For Te (R-3), I searched for the pressure that sets its mean nearest-neighbour distance to 2.807 Å, within 0.001 Å, using HSE06 in VASP. Only the following settings could be computed: 0, 0.5, 1 and 2 GPa.

The first calculation, at 0 GPa, comes out at 2.780 Å. Because I had started at an extreme setting and fallen short, there was only one direction left to go. I moved to 0.5 GPa and obtained 2.793 Å.

Drawing a straight line through the last two results, I expect the target near 1.04 GPa. I ran the closest available setting, 1 GPa, and got 2.800 Å. I moved the right way but fell short, so next came 2 GPa, which gives 2.807 Å. This is within the tolerance, so the search is over.